This section seeks the pressure that brings the shear modulus of NbAlRu2 (Heusler) to 130.6 GPa within 0.9 GPa, using a series of PET-OMAD-S calculations in UPET. The set of settings at which calculations were possible is limited to 0, 3, 6, 9 and 12 GPa.

The search begins at 9 GPa, where the value obtained is 139.0 GPa.

The value lies above the target. To establish the direction in which to proceed, a second run is made at 3 GPa, with the result 130.2 GPa. This lies within the tolerance around the target of 130.6 GPa, and the search ends after two runs.